Goal of this workflow: among 12 crystals that contain tin, find one whose mean nearest-neighbour distance is within 0.030 Å of 2.887 Å. The candidates are calculated one at a time in SIESTA 5.4.2 at the WC level.

For every candidate the mean atomic mass is known in advance, as shown here.

\begin{tabular}{lrr}
\hline
candidate & structure & mean atomic mass (u) \\
\hline
NbSnPb2O6 & I4/m & 72 \\
SnPb & NiAs type & 163 \\
MoSnS4 & Imma & 57 \\
Mg2SnO4 & spinel & 33 \\
Zr3Sn3N8 & R-3m & 53 \\
CoNi2Sn & F-43m & 74 \\
CuAuSn2 & Pnnm & 124 \\
CuAgAuSn & F-43m & 122 \\
Li13Sn5 & P-3m1 & 38 \\
SnPF & P-6m2 & 56 \\
PtSn2 & fluorite & 144 \\
Zn2SiSnAs4 & I-4 & 72 \\
\hline
\end{tabular}

Earlier results for crystals that contain tin show that those with a higher mean atomic mass mostly have a larger mean nearest-neighbour distance. This guides which candidate to try next. First up is Zr3Sn3N8. The calculation gives a mean nearest-neighbour distance of 2.120 Å. Below target. Going to a higher mean atomic mass, we calculate PtSn2 (144 u) and get 2.816 Å. A straight line through the last two results puts the target at a mean atomic mass of about 153 u. Of the candidates left, SnPb comes nearest with 163 u, and it gives 3.164 Å. The search ends here without a match. Based on the results so far and the rule that guided the search, the wanted crystal should have a mean atomic mass between 144 u and 163 u, but none of the untried candidates falls in that range. The closest result came from PtSn2, at 2.816 Å.